In this example, the question is at which biaxial strain in the (001) plane the band gap of SrTiO3 (I4/mcm) reaches 2.10 eV, within 0.01 eV. To answer it, we run calculations with PBEsol in FLEUR. Keep in mind that runs can only be done at the following settings: -3, -2, -1 and 0 %.

Our first try is at -3 %, and it gives 2.17 eV. Because we started at an extreme setting and the result was too high, there is only one direction left to go. Next comes -1 %, which gives 2.02 eV. Using a straight line through the two latest results, the estimate is about -2.1 %. The closest setting we can use is -2 %, and it yields 2.10 eV. We are now within the tolerance, which ends the search after three runs.